Finding a crystal with a wanted mean nearest-neighbour distance among crystals of space group Pc that contain oxygen

Goal of this workflow: among 13 crystals of space group Pc that contain oxygen, find one whose mean nearest-neighbour distance is within 0.01 Å of 1.92 Å. The candidates are calculated one at a time in VASP 6.6.1 at the r2SCAN level.

The following table gives the mean atomic mass of each candidate, known before the search starts.

```
candidate	mean atomic mass (u)
ZrWO4	56.5
ZrTiO4	33.8
ZnAg2SiSO3	48.7
HfTiO4	48.4
MgZn3O4	35.6
ZnCdSiGeO6	37.4
ScIn3O6	48.5
Sc3InO6	34.6
WMoO6	47.0
Na2ZnSiO4	25.4
SiGeO4	27.5
TiWO4	49.3
Na2MgSiO4	20.3
```

For crystals of space group Pc that contain oxygen, earlier calculations suggest that mean atomic mass and mean nearest-neighbour distance tend to rise together. The choice of the next candidate follows this trend. To begin, we calculate Sc3InO6 and obtain 2.08 Å. That is too high, so we move to a crystal with a lower mean atomic mass: Na2MgSiO4, at 20.3 u. It gives 1.83 Å. Going by a straight line through the last two points, the target should sit at a mean atomic mass of about 25.4 u. The best match still available is Na2ZnSiO4, with 25.4 u. Its result is 1.83 Å. The result is below the target. Next is ZrTiO4, whose mean atomic mass is higher at 33.8 u, and it comes out at 1.92 Å. Since the value is within the tolerance, this is the crystal the search was meant to find.